Exercise: search 17 crystals that contain titanium for a formation energy of −1.3640 eV/atom. The tolerance is 0.1000 eV/atom. We calculate one candidate at a time with AM05 in Quantum ESPRESSO.

Earlier calculations give the mean nearest-neighbour distance of each candidate. The table below lists these values.

| candidate | structure | mean nearest-neighbour distance (Å) |
|---|---|---|
| TiGeO4 | F-43m | 1.75 |
| BaSrTi2O6 | Fm-3m | 2.14 |
| TiNbN2 | P-6m2 | 2.16 |
| TiSiC2 | P6_3mc | 1.93 |
| TiSnO4 | F-43m | 1.82 |
| BaTiS3 | P4mm | 2.53 |
| TiCo | CsCl type | 2.54 |
| TiInFeCo | F-43m | 2.58 |
| TiPdSi | half-Heusler | 2.51 |
| TiWSi2Ge2 | F222 | 2.54 |
| TiNbSi2Ge2 | F222 | 2.57 |
| Ti2N | CdI2 type | 2.07 |
| TiNbRu2 | P4/mmm | 2.65 |
| BaTiO3 | P4mm | 2.08 |
| TiAl2Ag | P-6m2 | 2.77 |
| TiGe | NiAs type | 2.59 |
| TiCO4 | F-43m | 1.45 |

Among crystals that contain titanium, a larger mean nearest-neighbour distance mostly goes with a higher formation energy. This is known from earlier results. It helps us choose the next candidate. The first candidate is TiAl2Ag. Its formation energy comes out as −0.2399 eV/atom. We are above the target. We therefore move to a smaller mean nearest-neighbour distance. The candidate TiPdSi has 2.51 Å and gives −0.6963 eV/atom. We draw a straight line through the last two results. It reaches the target near a mean nearest-neighbour distance of 2.13 Å. The closest candidate left is BaSrTi2O6 (2.14 Å), which gives −3.1136 eV/atom. The last result lies below the target. We pick TiNbN2, since its mean nearest-neighbour distance of 2.16 Å is larger. Its result is −1.3901 eV/atom. The result agrees with the target −1.3640 eV/atom within the tolerance. The search ends with this crystal after four runs.